The aim is to find the biaxial strain in the (0001) plane at which HfNb2VC4 (R3m) has a mean nearest-neighbour distance of 2.218 Å (within 0.001 Å), using MACE-MPA-0 calculations carried out with MACE 0.3.16. Only the settings -1, -0.5, 0, +0.5 and +1 % were accessible in the calculations.

A value of 2.211 Å is obtained in the first run, at 0 %. The value obtained so far is too low. Since stretching a crystal usually moves its atoms apart, the next run uses +0.5 %, which gives 2.216 Å. The last step went in the right direction but not far enough, so the next run is at +1 %, which gives 2.221 Å. For the neighbouring settings +0.5 % and +1 %, the results lie on either side of 2.218 Å, yet neither is close enough. The search therefore ends without a match. The nearest result, 2.216 Å, belongs to +0.5 %, and a linear estimate puts the target at about +0.70 %.